In this example we search 12 crystals that contain strontium for one with a formation energy of -3.2241 eV/atom, within 0.1000 eV/atom. Each candidate's formation energy is calculated in turn with PBE in CP2K 2026.2. Before we begin, it helps to look at the volume per atom of each candidate, known from earlier calculations.

\begin{tabular}{lrr}
\hline
candidate & structure & volume per atom (Å³) \\
\hline
SrLi3ScTe4 & P-43m & 34.0 \\
Sr2TiRuO6 & I4/m & 12.4 \\
Sr2SnPbO6 & C2/m & 15.0 \\
Sr2NbSbO6 & Pmm2 & 17.2 \\
SrTiSi2 & Pmc2\_1 & 22.6 \\
SrZn2As2 & P4/nmm & 22.0 \\
Sr3MgPtO6 & R-3c & 14.2 \\
SrLiIn3P4 & P-43m & 27.0 \\
SrPd2As2 & P4/nmm & 20.6 \\
SrCaTi2O6 & I-42m & 11.9 \\
SrIn2Si2 & I4/mmm & 25.2 \\
Sr2HfTiO6 & P4mm & 13.3 \\
\hline
\end{tabular}

Among crystals that contain strontium, a larger volume per atom has mostly gone with a higher formation energy in earlier results, and this helps us decide what to try next.

1. We start with Sr2NbSbO6, whose formation energy comes out as -2.3215 eV/atom.
2. That is too high, so we pick a crystal with a smaller volume per atom: Sr2TiRuO6, whose volume per atom is 12.4 Å³. It gives -2.4907 eV/atom.
3. Too high. Following the rule of thumb, we move to a smaller volume per atom and try SrCaTi2O6 (11.9 Å³), which gives -3.1394 eV/atom.

That falls within the tolerance, so the search among the crystals is complete.